**BaAu2 (P6/mmm): volume per atom against biaxial strain in the (10-10) plane**

Target: a volume per atom of 28.10 Å³ for BaAu2 (P6/mmm), within 0.03 Å³. The biaxial strain in the (10-10) plane is varied in optB88-vdW runs with VASP. The only available settings are -1, -0.5, 0, +0.5 and +1 %.

First run at 0 %: 28.37 Å³. Because stretching a crystal usually gives it more volume, a value that is too high points to -1 % as the next setting. It gives 28.10 Å³. With this result inside the tolerance, the search is complete.